Which of 13 films that contain scandium has a minimum direct gap of 2.81 eV, within 0.09 eV? To find out, the minimum direct gap was calculated for one candidate after another with PBE in the unnamed code. For each of the candidates, the mean nearest-neighbour distance is known from previous calculations. These values are given below.

| candidate | crystal structure | film | mean nearest-neighbour distance (Å) |
|---|---|---|---|
| ScPO4(100) | I-4 | 11.4 Å | 1.61 |
| ScAlN2(001) | – | 9 Å, Al at the surface | 2.07 |
| YSc4N5(100) | C2/m | 14.1 Å | 2.16 |
| Sc2TaNbO8(010) | Cmmm | 3.5 Å | 2.02 |
| ScAl3Ga2N6(010) | C2/m | 8.9 Å | 1.98 |
| Y2ScInN4(100) | I4/mmm | 9.5 Å | 2.27 |
| Sc3In2N5(001) | – | 11 Å, In at the surface | 2.25 |
| Sc2AlN3(110) | I4/mmm | 4.4 Å | 2.05 |
| ScN(001) | rock salt | 6.8 Å | 2.20 |
| Y2Sc3N5(110) | I4/mmm | 9.4 Å | 2.24 |
| YScAlInN4(010) | Cm | 5.3 Å | 1.98 |
| Sc3GaN4(100) | I4/mmm | 4.5 Å | 2.12 |
| CuScO2(11-20) | P6_3/mmc | 6.5 Å | 1.88 |

The choice of candidates was guided by earlier results for films that contain scandium, in which a larger mean nearest-neighbour distance is mostly accompanied by a smaller minimum direct gap.

I began with Sc2TaNbO8(010), which gives 2.31 eV.

As this is too low, a crystal with a smaller mean nearest-neighbour distance was needed, and CuScO2(11-20), at 1.88 Å, gives 2.29 eV.

Contrary to the rule of thumb, CuScO2(11-20) is further from the target, so other factors besides the mean nearest-neighbour distance must play a part. The search continues. Since the result is too low, I moved to ScPO4(100), whose mean nearest-neighbour distance is smaller at 1.61 Å, and this gives 2.76 eV.

The result is within the tolerance of the target, which means this is the crystal being looked for. The search took three runs.